Target: a density of 6.73 g/cm³ for InB2SbN2 (P3m1), tolerance 0.02 g/cm³. Variable: pressure. Calculations: r2SCAN+rVV10 in VASP. The accessible settings are limited to 0, 1.5, 3 and 6 GPa.

A first calculation at 0 GPa returns 6.55 g/cm³. Status: too low. Because pressure raises the density, the search moves to 1.5 GPa, which yields 6.63 g/cm³.

By a linear estimate, the target lies at about 3.4 GPa. Running at the nearest available setting, 3 GPa, gives 6.72 g/cm³. This satisfies the tolerance, so no further runs are needed. Total: three runs.